For Zr2N2O (I4/mmm), the share of Zr replaced by Ti yielding a density of 4.09 g/cm³ to within 0.05 g/cm³ is sought. MACE-MPA-0 calculations with MACE are used for this purpose. No settings other than 0, 25, 50, 75 and 100 % were available for the calculations.

At 25 %, a value of 3.95 g/cm³ is obtained. A value below the target is obtained, so a second point is required to establish the trend. At 50 %, 3.73 g/cm³ results. The target is estimated at roughly 9 % by a straight line through the last two points. The calculation is performed at the nearest available setting, 0 %, giving 4.12 g/cm³. This result is within the tolerance, so the search was concluded.